## Finding the share of As replaced by P at which As (R-3m) reaches a set volume per atom

Sought is the share of As replaced by P that brings the volume per atom of As (R-3m) to 15.1 Å³, to within 0.3 Å³, as calculated with LDA in GPAW. At settings other than 0, 25, 50, 75 and 100 %, no runs are possible.

Run one is made at 75 % and gives 16.8 Å³. Since the value is too high and a single run gives no direction, a second run follows at 25 %, with 19.4 Å³.

Turning around after the wrong step, the run at 100 % gives 15.0 Å³. That result is close enough to the target of 15.1 Å³, and the search stops after three runs. By interpolation, the setting for exactly 15.1 Å³ is about 98.6 %.